I am looking for the biaxial strain in the (001) plane at which the volume per atom of ZrAlCN (P4/mmm) comes to 11.50 Å³ (within 0.02 Å³), using PBE in CP2K 2026.2. For this question I am limited to the settings -1.5, -0.75, 0, +0.75 and +1.5 %, and I cannot place runs between them.

I started at 0 %, which gives 11.38 Å³. The value so far was too low. Since stretching a crystal usually gives it more volume, I moved to +0.75 %, on the side this points to, and obtained 11.49 Å³. With that, the target of 11.50 Å³ is met within the tolerance, after two runs in total.